### Finding a crystal with a given band gap among crystals of space group Pm that contain nitrogen

The aim is to find which of 12 crystals of space group Pm that contain nitrogen has a band gap of 4.6 eV, within 0.2 eV. The band gap is calculated with r2SCAN in the unnamed code, one candidate at a time. The mean nearest-neighbour distance of each candidate is already known from earlier calculations and is listed in the table below.

| candidate | mean nearest-neighbour distance (Å) |
|---|---|
| AlIn5Sb4N2 | 2.39 |
| YMgGaSnN4 | 2.04 |
| Sc3Al5N8 | 1.92 |
| ZrSi4GeN8 | 1.76 |
| Si5GeN8 | 1.74 |
| Al2GaB5N8 | 1.62 |
| Sc3AlN4 | 2.03 |
| Zr3Hf3C2N2 | 2.27 |
| Sc4GaInN6 | 2.21 |
| Si3GeSn2N8 | 1.79 |
| Si3Ge2SnN8 | 1.78 |
| HfSi2Ge3N8 | 1.79 |

In earlier results for crystals of space group Pm that contain nitrogen, candidates with a larger mean nearest-neighbour distance have mostly had a smaller band gap. This is used here to narrow the choice.

1. The first calculation, for Sc3AlN4, yields a band gap of 1.4 eV.
2. To raise the value toward the target, we move to a smaller mean nearest-neighbour distance with Al2GaB5N8, whose mean nearest-neighbour distance is 1.62 Å. Its result is 4.7 eV.

This crystal meets the requirement, and the search is complete after two runs.